# Solution sheet: elastic constant C11 of crystals that contain oxygen

Which of 10 crystals that contain oxygen has an elastic constant C11 of 140.74 GPa, within 9.00 GPa? The elastic constant C11 is calculated for one candidate at a time, with SevenNet-l3i5 in SevenNet 0.13.0. The formation energy of every candidate is known from earlier calculations. Here they are.

```
candidate,formation energy (eV/atom)
KNaNb2O6 (R3),-2.42
Sr3MgNb2O9 (P-3m1),-2.86
CsAlSiO4 (P6_3),-2.78
MgHf2ZnO6 (R3),-2.89
NaLiO2 (P3m1),-1.16
CaHfSO2 (P4/mmm),-2.66
BaNbO3 (cubic perovskite),-2.76
MgPbSb4O12 (P-31m),-1.57
MgBi2O6 (P4_2/mnm),-1.24
GaCuSO (P3m1),-0.70
```

Earlier results for crystals that contain oxygen show that a higher formation energy mostly goes with a lower elastic constant C11. We use this to choose.

BaNbO3 is calculated first. Its elastic constant C11 is 306.11 GPa. Above the target. The next candidate, MgBi2O6, has a higher formation energy of −1.24 eV/atom. It gives 136.21 GPa. This is the crystal we were looking for.